Among 13 crystals that contain magnesium, we seek one whose Young's modulus is 63.70 GPa, within 9.00 GPa. Calculations with r2SCAN in VASP 6.6.1 check the candidates one at a time.

Past calculations have worked out the formation energy for each of these crystals. The table below collects them.

| candidate | formation energy (eV/atom) |
|---|---|
| Mg2Ge2SbAs2P (C2) | -0.301 |
| Mg4TeSe3 (P-43m) | -1.349 |
| Mg3Hg2S5 (I-4m2) | -1.064 |
| MgAlAg2 (Heusler) | -0.166 |
| Mg2SiGeAs4 (I-4) | -0.396 |
| Mg2InAgSe4 (I-42m) | -0.998 |
| Mg5Se4S (Immm) | -1.497 |
| MgCdO2 (P4/mmm) | -1.986 |
| Mg4HfSiO8 (F-43m) | -3.176 |
| LaMg3 (Fm-3m) | -0.155 |
| MgSnPbS3 (P3m1) | -0.852 |
| Mg2Al3GaO8 (R-3m) | -3.086 |
| Mg2TaSb3O12 (Cmm2) | -2.308 |

The choice follows a trend seen in earlier results for crystals that contain magnesium. In these crystals, the Young's modulus mostly falls as the formation energy rises. A higher formation energy usually means a lower Young's modulus.

1. We start with Mg5Se4S. The result is 118.45 GPa.
2. Too high. MgSnPbS3 has a higher formation energy, namely -0.852 eV/atom, so it comes next. It gives 84.49 GPa.
3. A straight line through the last two results puts the target at a formation energy of about -0.457 eV/atom. Of the crystals left, Mg2SiGeAs4 comes closest, at -0.396 eV/atom. It gives 79.91 GPa.
4. To bring the value down, we need a higher formation energy. MgAlAg2 has -0.166 eV/atom and gives 99.70 GPa.
5. The rule of thumb fails for MgAlAg2. Its result lies further off. Clearly the formation energy is not the only factor, so the search goes on. To bring the value down, we need a higher formation energy. LaMg3 has -0.155 eV/atom and gives 69.14 GPa.

That matches the target of 63.70 GPa. The search ends here, after five runs.